The minimum direct gap of crystals that contain calcium and the choice of one crystal to match a target

We searched among 9 crystals that contain calcium for one with a minimum direct gap of 5.461 eV, within 0.080 eV, calculating the minimum direct gap of one candidate at a time with rVV10 in Quantum ESPRESSO 7.5. Before the search, we gathered the volume per atom of each candidate from earlier calculations:

| candidate | structure | volume per atom (Å³) |
|---|---|---|
| Rb2CaH4 | I4/mmm | 20.6 |
| Ca3H2I4 | I4/mmm | 37.9 |
| CaZnCl4 | P2/m | 24.4 |
| SrCaTe2 | P4/mmm | 35.4 |
| Ca2GeSnF8 | P4mm | 14.3 |
| BaCaTi2O6 | P4/mmm | 12.4 |
| SrCaS2 | P4/mmm | 25.6 |
| CaMgC2O6 | R-3 | 10.8 |
| CaCdC2O6 | R-3 | 12.1 |

Among crystals that contain calcium, earlier results showed that the minimum direct gap was mostly smaller where the volume per atom was larger. The search followed this trend. Starting with Ca2GeSnF8, we found a minimum direct gap of 3.753 eV. The value lay below the target, so the search moved to a smaller volume per atom. For CaCdC2O6, with 12.1 Å³, the calculation gave 4.043 eV. The last value fell short of the target, so CaMgC2O6, with its smaller volume per atom of 10.8 Å³, was calculated next, giving 5.418 eV. The value was close enough to 5.461 eV, and the search stopped with this crystal.